The question here is simple: which share of Al replaced by Ge gives SrAl4 (I4/mmm) a lattice parameter c of 11.14 Å, to within 0.01 Å? We answer it step by step with PBEsol calculations in GPAW 26.7.0. Each calculation has to use one of the settings listed here: 0, 2.78, 5 and 12.5 %.

At 12.5 %, the first run comes out at 10.99 Å.

Our first run sat at one end of the range of settings, and the value it gave was too low. The only way forward is towards the other end, so we try 2.78 % next and obtain 11.14 Å. The result is close enough to the target value of 11.14 Å, so no further runs are needed.